# Adjusting the share of Al replaced by In to obtain a chosen bulk modulus for YAl3 (Cu3Au type)

The aim is to find the share of Al replaced by In at which the bulk modulus of YAl3 (Cu3Au type) reaches 67.6 GPa, within 0.6 GPa. Calculations with PET-MAD-S 1.6 in UPET are used to answer this. Only the settings 0, 16.7, 66.7, 83.3 and 100 % were available for the runs.

The first run, at 83.3 %, gives 57.7 GPa.

As the result is too low and the direction of change is not yet known, we try 66.7 % next and obtain 61.3 GPa.

From the last two runs, a linear estimate puts the target at about 38 %. The closest setting available is 16.7 %, and there the result is 68.0 GPa.

The value is close enough to the target, and the search ends after three runs.